Band gap of AlInAsP (R3m) as a function of share of As replaced by Sb

Target for AlInAsP (R3m): band gap of 1.0 eV, tolerance 0.1 eV. The setting varied is share of As replaced by Sb. Calculations use PBE in VASP 6.6.1. Only 0, 25, 50 and 75 % are open for calculation.

First run at 75 % gives 0.2 eV. Starting at an end of the range gave a value that was too low. That leaves settings on one side only. The next run uses 50 % and gives 0.3 eV. Still short of the target. Further on, at 25 %: 0.7 eV. The last two runs put the target at about 6 % on a straight line. The closest setting, 0 %, gives 1.0 eV. The target is met within tolerance after four runs. No further runs.